Using LAK in VASP, we calculate the minimum direct gap of 13 single layers one after the other until one reaches 5.635 eV within 0.200 eV.

The starting point is the mean nearest-neighbour distance of each candidate, which earlier calculations supply as follows.

```
candidate  mean nearest-neighbour distance (Å)
PbBi2Te4                                  3.21
GeSb2Te4                                  3.02
HfO2                                      2.10
ScSbTe2S                                  2.85
CdSn3O4                                   2.18
Sc2Pb2S5                                  2.74
W3MoSe8                                   2.55
AlS                                       2.31
BN                                        1.45
SrBiSe2F                                  2.67
Sb2Se3                                    2.88
HfSe2                                     2.69
HfS2                                      2.56
```

The choice of the next candidate follows a trend seen in earlier results for single layers: a larger mean nearest-neighbour distance mostly comes with a smaller minimum direct gap.

For CdSn3O4, our first candidate, the calculation yields 1.412 eV.

Since the result falls short of the target, the next candidate has a smaller mean nearest-neighbour distance. We take BN (1.45 Å) and find 5.498 eV.

Here the result agrees with the target of 5.635 eV, which identifies this crystal as the one sought.